### Finding the biaxial strain in its plane at which TaS2 (single layer) reaches a chosen maximum zone-centre phonon frequency without LO shift

At what biaxial strain in its plane does the maximum zone-centre phonon frequency without LO shift of TaS2 (single layer) come to 359.14 cm⁻¹, within 0.90 cm⁻¹? Calculations with PBE in VASP will settle this. It is worth stating the constraint explicitly: the only settings available for runs are -1, 0, +1 and +2 %.

A first run at 0 % yields 364.73 cm⁻¹.

The value is above the target. With a single point the direction is not yet known, so a second run follows at +1 %. It gives 358.72 cm⁻¹.

This result is within the tolerance, so the search is finished.

If we interpolate between the runs, the value of exactly 359.14 cm⁻¹ falls near +0.93 %.